## Searching crystals of two elements for a given maximum zone-centre phonon frequency without LO shift

Here we look for a crystal among 12 crystals of two elements with a maximum zone-centre phonon frequency without LO shift of 227 cm⁻¹, within 20 cm⁻¹, calculating the maximum zone-centre phonon frequency without LO shift with PET-OMAD-S in UPET candidate by candidate. The mean nearest-neighbour distance of each candidate comes from earlier calculations and is collected in the following table.

\begin{tabular}{lr}
\hline
candidate & mean nearest-neighbour distance (Å) \\
\hline
SnTe (R3m) & 3.14 \\
CaGe2 (R-3m) & 2.71 \\
NbMo3 (P2/m) & 2.73 \\
AuSb4 (C2/c) & 2.80 \\
YIr (CsCl type) & 2.93 \\
BaPd2 (cubic Laves) & 2.96 \\
NaC8 (Fddd) & 1.57 \\
SiGe11 (P3m1) & 2.44 \\
W4Mo (R-3m) & 2.73 \\
Al5W (P6\_322) & 2.74 \\
RuO2 (rutile) & 1.94 \\
Si9Ge (R3m) & 2.35 \\
\hline
\end{tabular}

As a guide, earlier results show that crystals of two elements with a larger mean nearest-neighbour distance mostly have a lower maximum zone-centre phonon frequency without LO shift.

First up is Si9Ge, with a result of 500 cm⁻¹.

Since the result is above the target, a crystal with a larger mean nearest-neighbour distance comes next. CaGe2, at 2.71 Å, gives 224 cm⁻¹.

This is the crystal that was being looked for, so the search ends here.